### Finding the pressure that gives Si3GeSnC3 (Pm) a wanted change in volume per atom

The aim is to find the pressure at which Si3GeSnC3 (Pm) has a change in volume per atom of -5.9 %, to within 0.2 %. Runs are made with LDA in VASP. The calculations are limited to 2.5, 5, 7.5 and 10 GPa, and no other settings are possible.

Starting at 2.5 GPa, the value comes out as -1.6 %. Next run: 7.5 GPa, which gives -4.5 %. It was chosen because the first run used a setting at one end of the range and gave too high a value, so all remaining candidates lie on one side. The linear estimate from the last two runs is about 9.9 GPa. The nearest setting that can be used is 10 GPa. It gives -5.8 %. The result falls within the tolerance. No further runs are needed.